Finding the biaxial strain in the (0001) plane that gives HfSnO4 (P-3m1) a chosen band gap

In this search, the setting that changes is the biaxial strain in the (0001) plane, and the goal is a band gap of 3.918 eV for HfSnO4 (P-3m1), within 0.050 eV. All runs use GLLB-SC in GPAW 26.7.0. The crystal structures used here had been relaxed beforehand with a different method, PBE+D3(BJ). The calculations can only be carried out at a fixed set of settings, namely -2, -1, 0, +1 and +2 %.

The search opens at 0 %, with a result of 4.378 eV.

Since the result lies above the target and one run says nothing about the trend, a second run follows at +1 %. The result is 4.135 eV.

A straight line through the last two runs reaches the target at about +1.9 %. The nearest available setting is +2 %, which gives 3.885 eV.

This is close enough to the target of 3.918 eV, so the search stops after three runs.